Finding the biaxial strain in the (0001) plane that gives SnS2 (CdI2 type) its wanted mean nearest-neighbour distance

At which biaxial strain in the (0001) plane does the mean nearest-neighbour distance of SnS2 (CdI2 type) reach 2.5334 Å, within 0.0020 Å? Calculations with r2SCAN+D3(BJ) in GPAW answer this. The available runs use -3.6, -2.4, -1.2 and 0 %, and nothing lies in between.

We start at 0 % and obtain 2.5681 Å. The current result is too high. Since stretching a crystal usually moves its atoms apart, the next run moves to -2.4 %, which gives 2.5442 Å. A straight line through the last two runs reaches the target at about -3.5 %. The nearest available setting is -3.6 %, and it gives 2.5325 Å. The result falls within the tolerance, which completes the search.